The task: find which of 10 crystals of space group P6/mmm that contain cobalt reaches a shear modulus of 67 GPa, within 3 GPa, calculating one candidate at a time with MACE-MPA-0 in MACE 0.3.16.

The table lists the formation energy of each candidate from earlier calculations.

```
candidate  formation energy (eV/atom)
CdCo6Ge6                       -0.101
ZrCo6Si6                       -0.576
VCo6Si6                        -0.457
KMg9Co2                         0.114
HfCo6Si6                       -0.561
CoCu2Ag                         0.543
YCo3Ir2                        -0.198
ScCo5                          -0.106
NbCo6Si6                       -0.500
CdCo                            0.317
```

Earlier results for crystals of space group P6/mmm that contain cobalt show that those with a higher formation energy mostly have lower values of shear modulus. This guides the choice.

The search starts with CdCo: 31 GPa. That is too low, so a crystal with a lower formation energy comes next: CdCo6Ge6, with -0.101 eV/atom. It gives 58 GPa. The last two results, joined by a straight line, suggest a formation energy of about -0.240 eV/atom. Among the rest, YCo3Ir2 (-0.198 eV/atom) is nearest. It gives 71 GPa. A straight line through the last two results puts the target at a formation energy of about -0.168 eV/atom. Of the crystals left, ScCo5 comes nearest (-0.106 eV/atom), and it gives 68 GPa. This crystal is the one looked for, found after four runs.